Here the task is to tune the volume per atom until the pressure of CdTe (zinc blende) is -0.7 GPa, within 0.2 GPa. The runs are done with PBE+D4 in the unnamed code. The available runs cover 32.922, 33.193, 33.41 and 35.267 Å³, and no other settings.

At 32.922 Å³, the first calculation gives 2.2 GPa.

We move to 33.41 Å³, since the value so far is too high and a smaller volume means a higher pressure. This run gives 1.5 GPa.

Drawing a straight line through the last two results, we expect the target at about 34.94 Å³. We run at the closest available setting, 35.267 Å³, and get -0.8 GPa.

That is close enough to the target of -0.7 GPa, and we stop after three runs.